The aim of this search is to identify, among 11 crystals that contain oxygen, one whose minimum direct gap equals 2.1 eV to within 0.1 eV. Each candidate was calculated individually with VASP 6.6.1 at the PBEsol level. The formation energy of each candidate, as known from earlier calculations, is listed in the table below.

| candidate | formation energy (eV/atom) |
|---|---|
| LiScPb2O6 (P-31m) | −1.6812 |
| ScAlCu2O4 (P2/m) | −2.2467 |
| Mg3Zn3Cd2O8 (Cm) | −1.8011 |
| Cs2CuAgO2 (C2/m) | −0.8964 |
| BeCd3O4 (I-42m) | −1.4141 |
| ZrGe3O8 (P2/m) | −2.1604 |
| Ba3Ta2ZnO9 (P-3m1) | −2.9450 |
| SrSc2TiO6 (Pmc2_1) | −3.2474 |
| MgHfAl2O6 (Imm2) | −3.1226 |
| ZrSiO4 (Cmc2_1) | −3.0649 |
| ZrHfN2O (Cm) | −2.2958 |

Earlier results for crystals that contain oxygen show that those with a higher formation energy mostly have a smaller minimum direct gap, and this trend was used to guide the choice of candidates.

1. The first calculation, for MgHfAl2O6, yields a minimum direct gap of 3.9 eV.
2. This is too high, so a crystal with a higher formation energy was chosen next: ZrGe3O8, with a formation energy of −2.1604 eV/atom. It gives 1.4 eV.
3. A straight line through the last two results puts the target at a formation energy of about −2.4298 eV/atom. Of the remaining candidates, ZrHfN2O comes closest (−2.2958 eV/atom), and it gives 2.0 eV.

This crystal meets the requirement, and no further candidates were examined.